## Screening crystals that contain lead for a target band gap

Among 14 crystals that contain lead, I look for one whose band gap is 1.81 eV within 0.10 eV. Each candidate gets its own LDA calculation in SIESTA. The formation energy of each candidate is known from earlier calculations and is listed below.

\begin{tabular}{lr}
\hline
candidate & formation energy (eV/atom) \\
\hline
BaSrPb2O6 (Imm2) & -2.06 \\
HfTi2Pb3O9 (Cmmm) & -2.79 \\
Pb3TeSe2 (C2/c) & -0.51 \\
VPbCO (P3m1) & -0.53 \\
Ba3Ta2PbO9 (P-3m1) & -3.20 \\
Sr3PbO (Pm-3m) & -1.79 \\
HgPb3S4 (R-3m) & -0.61 \\
SnPb4Te4S (R3m) & -0.42 \\
HgSnPb2Te3Se (Pm) & -0.33 \\
Pb6TeSe5 (P-6m2) & -0.39 \\
SnPb2O4 (P1) & -1.45 \\
TiSnPb2O6 (Fm-3m) & -2.28 \\
PbZrO3 (Amm2) & -2.87 \\
LiAgPbN2 (P-4m2) & 0.34 \\
\hline
\end{tabular}

The choice follows what earlier results show for crystals that contain lead, namely that the band gap tends to fall as the formation energy rises. My first run is for Pb6TeSe5, and the result is 0.79 eV. The result is below the target. Next is SnPb2O4, with a lower formation energy of -1.45 eV/atom, which gives 1.82 eV. With this crystal the search is complete after two runs.